So, for ZnF2 (rutile): which pressure brings its lattice parameter a to 4.49 Å, to within 0.01 Å? We'll work it out with LDA, using CP2K. We can only run it at 0, 3, 6, 9 and 12 GPa, so those are the settings to pick from.

At 0 GPa, the result is 4.64 Å. We know that pressure usually shortens the lattice parameters. With the current value too high, the sensible next step is 6 GPa, and that gives 4.56 Å. A straight line through the last two runs hits the target at about 11.2 GPa. The nearest setting we can use is 12 GPa, which gives 4.50 Å. That's within the tolerance of the target, so we can stop here.